Which of 12 crystals of space group Cm has a minimum direct gap of 1.16 eV, within 0.20 eV? The minimum direct gap is calculated with HSE06 in VASP, one candidate at a time. The geometries come from an earlier relaxation with PBE. The mean atomic mass of each candidate is already known and is listed below.

| candidate | mean atomic mass (u) |
|---|---|
| Al2GaSbAs2 | 65.88 |
| ScSb3Te3Se3 | 102.99 |
| In2SiGeO7 | 40.21 |
| NaZrTiBiO6 | 46.71 |
| Sc2SiGeO7 | 27.51 |
| LuGa2InO6 | 52.52 |
| Si5Ge8Sn3 | 67.35 |
| Sb2Te2Se | 115.54 |
| MgH4BrClO2 | 19.52 |
| HfSiN2O | 50.12 |
| ZrTiPb2O6 | 64.95 |
| ZnCdHg3Te4Se | 136.89 |

For crystals of space group Cm, earlier results indicate that the minimum direct gap is mostly smaller where the mean atomic mass is higher. This serves as a guide.

Starting with NaZrTiBiO6, the result is 4.39 eV. Since the value is too high, the search moves to a higher mean atomic mass. ScSb3Te3Se3, with 102.99 u, gives 1.25 eV. This crystal is the one sought, and the search ends.